The question here is which of 12 crystals that contain cadmium reaches a Debye temperature of 385 K, within 10 K. Candidates are calculated one after the other with SevenNet-l3i5, using SevenNet.

Listed below is the volume per atom for each candidate, known from calculations carried out earlier.

```
candidate   structure  volume per atom (Å³)
CdSiAs2         I-42d                24.847
ZrCdCu2Se4      I-42m                25.366
AlCdBiTe          R3m                34.932
Sr5CdO6          Pmmm                16.948
CdSnN2           P3m1                16.444
Cd4Te2SeS        Amm2                31.958
Zn2Cd5O7         C2/m                12.717
CdSi2SnO6        C2/c                13.369
Mg2ZnCdO4      P4/mmm                11.050
CdFe5O8         F-43m                11.935
Mg6CdHgF16       C2/m                12.609
BaSrCdP2       Cmc2_1                29.134
```

Within crystals that contain cadmium, previous results show an opposite trend between the two properties: as the volume per atom increases, the Debye temperature mostly decreases. The next candidate is chosen with this in mind.

1. For the first candidate, Cd4Te2SeS, the calculation gives 164 K.
2. That is below the target. The next candidate therefore has a smaller volume per atom: Sr5CdO6, at 16.948 Å³, which gives 392 K.

The search stops here, since this crystal is the one that was looked for.